The task is to find the biaxial strain in the (100) plane that puts the minimum optical phonon frequency of Nb2CN (Pmm2) at 139.65 cm⁻¹, with a tolerance of 0.40 cm⁻¹. We calculate with SevenNet-l3i5, using SevenNet. The available settings are -2, -1, 0, +1 and +2 %. There are no runs at any other setting.

First run, at 0 %: 145.62 cm⁻¹.

That is too high, and one run does not tell us which way to go. So a second run at -1 %: it gives 147.23 cm⁻¹.

Wrong direction. We go to +1 %, on the other side, and get 143.09 cm⁻¹.

A straight line through the last two runs reaches the target at about +2.7 %. The nearest available setting is +2 %, which gives 139.56 cm⁻¹.

That is within the tolerance, so the search stops here.